Finding the share of Sr replaced by Ba that gives Sr4CaO5 (I4/m) the wanted volume per atom

We want the share of Sr replaced by Ba at which Sr4CaO5 (I4/m) has a volume per atom of 16.486 Å³, give or take 0.200 Å³. I used r2SCAN in the unnamed code to find it. The settings available to me are 0, 25, 50, 75 and 100 %, and nothing in between.

At 75 %, the first result is 18.966 Å³. That lies above the target. A second run at 100 % was needed to find the direction. It gives 19.760 Å³. The result moved away from the target. The next run, at 25 % on the other side, gives 17.337 Å³. The direction was right, the distance too short. The next run, at 0 %, gives 16.504 Å³. That is within the tolerance, so the search stops here.